Using PBEsol in VASP, we look for the pressure at which Pd (fcc) has a melting point of 1964.5 K, give or take 30.0 K. Melting points come from a machine-learned potential, with a correction to PBEsol. Calculations are only available at the following settings: 0, 2.5, 5 and 7.5 GPa.

Our first run is at 0 GPa and gives 1796.7 K.

A first run at the outermost setting gave a value that was too low. The only way to go from there is toward the other end, so we tried 2.5 GPa next and got 1916.6 K.

We are getting closer but have not reached the target yet, so we continue to 5 GPa, which gives 2044.9 K.

Neither 2.5 GPa nor 5 GPa gets within the tolerance of the target, although 1964.5 K sits between their results and the two settings are neighbours. The closer result belongs to 2.5 GPa, at 1916.6 K. Drawing a straight line between the two results, the target would be reached at about 3.4 GPa.